Suppose we want the maximum zone-centre phonon frequency without LO shift of BaZrO3 (cubic perovskite) to be 499.73 cm⁻¹, within 0.70 cm⁻¹. At which shear strain between [110] and [001] does this happen? We find out through calculations with r2SCAN, run in the unnamed plane-wave code. Only 0, +1.5, +3 and +4.5 % are available as settings for the runs, and any answer must be chosen from among them.

At 0 %, the starting point of the search, the result is 495.43 cm⁻¹. Since the first run sat at the edge of the available settings and its value was too low, all remaining candidates lie on one side. Of these, +3 % comes next, and it gives 504.76 cm⁻¹. From a linear estimate based on the latest two runs, the target should be reached at about +1.4 %. We choose +1.5 % as the nearest setting and obtain 500.22 cm⁻¹. The result lies within the tolerance, which means the search is finished. Reaching 499.73 cm⁻¹ took three runs.